## A survey of crystals that contain tantalum for a prescribed maximum atomic spin moment

Among 11 crystals that contain tantalum, a crystal is sought with a maximum atomic spin moment of 2.0 μB, within a tolerance of 0.1 μB. The maximum atomic spin moment of each candidate is calculated in turn with LAK, using VASP 6.6.1. The crystal structures had been relaxed beforehand with PBE.

The candidates, together with their densities of states near the Fermi level from earlier calculations, are listed below.

\begin{tabular}{lr}
\hline
candidate & DOS within 0.2 eV of the Fermi level (states/eV per atom) \\
\hline
TaMn6PtN2 (P4/mmm) & 0.431 \\
KTaFeBiO6 (P4mm) & 0.275 \\
TaCrN2 (P4/mmm) & 0.416 \\
TiTaO4 (P-4m2) & 0.303 \\
TaRuGePbO6 (F-43m) & 0.291 \\
Sr2TaVO6 (P4/mmm) & 0.113 \\
TiTaO4 (I-4m2) & 0.333 \\
TaFeSn2O6 (P4/mmm) & 0.029 \\
CaTaFePbO6 (F-43m) & 0.604 \\
TaFePb2O6 (P4/mmm) & 0.044 \\
Ca2TaFeO6 (P4/mmm) & 0.075 \\
\hline
\end{tabular}

Among crystals that contain tantalum, a higher density of states near the Fermi level has in earlier results mostly gone together with a smaller maximum atomic spin moment. The search draws on this tendency.

The first candidate is TaCrN2, for which the maximum atomic spin moment comes out as 3.0 μB.

To lower the result, the search moves to a higher density of states near the Fermi level, selecting CaTaFePbO6 (0.604 states/eV per atom). The value obtained is 2.0 μB.

This crystal is therefore the one sought, and the search ends.